It is asked at which strain along [0001] under uniaxial stress the density of AlGaCO (P3m1) reaches 4.422 g/cm³, within 0.005 g/cm³. The question is answered by calculations with PBEsol in the unnamed plane-wave code. The settings open to calculation are restricted to 0, +1.2, +2.4 and +3.6 %.

A value of 4.392 g/cm³ results from the first run, at +1.2 %. The value obtained so far is too low. Since stretching a crystal usually lowers its density, the next run is made at 0 %, which gives 4.423 g/cm³. This is within the tolerance, and the search ends. By interpolation between the calculated points, exactly 4.422 g/cm³ would be obtained at about +0.04 %.